The aim is to find the pressure at which the density of CF4 (C2/c) reaches 2.92 g/cm³, to within 0.03 g/cm³. This is answered with r2SCAN+D3(BJ) calculations in the unnamed code. Calculations can be run only at the following settings: 0, 1, 2, 3 and 4 GPa.

Run one is made at 0 GPa and gives 2.31 g/cm³.

It is known that pressure raises the density. With the present value too low, the search therefore moves to 2 GPa, which returns 2.69 g/cm³.

Fitting a straight line to the last two results puts the target at roughly 3.2 GPa. The closest setting that can be used is 3 GPa, and it gives 2.81 g/cm³.

The last two points, joined by a straight line, meet the target at around 3.9 GPa. Taking the nearest available setting, 4 GPa, the result is 2.90 g/cm³.

This is within tolerance of the target, so the search ends here.